**Finding the pressure at which InSi (I-4m2) reaches a wanted mean nearest-neighbour distance**

For InSi (I-4m2), we ask which pressure gives a mean nearest-neighbour distance of 2.730 Å, with a tolerance of 0.001 Å, and answer it with PBEsol runs in GPAW 26.7.0. Runs can be performed at 0, 0.5, 1, 1.5 and 2 GPa, but not at any intermediate setting.

We start at 0.5 GPa, which gives 2.747 Å.

The value we have is too high, and pressure usually brings the atoms closer together. This places the next run at 1.5 GPa, which returns 2.735 Å.

Drawing a straight line through the latest two points puts the target near 1.92 GPa. At 2 GPa, the closest setting, the result is 2.730 Å.

The result falls within the tolerance, and no further runs are needed.

The table below lists all runs described above, in the order in which they were made.

| pressure (GPa) | mean nearest-neighbour distance (Å) |
|---|---|
| 0.5 | 2.747 |
| 1.5 | 2.735 |
| 2 | 2.730 |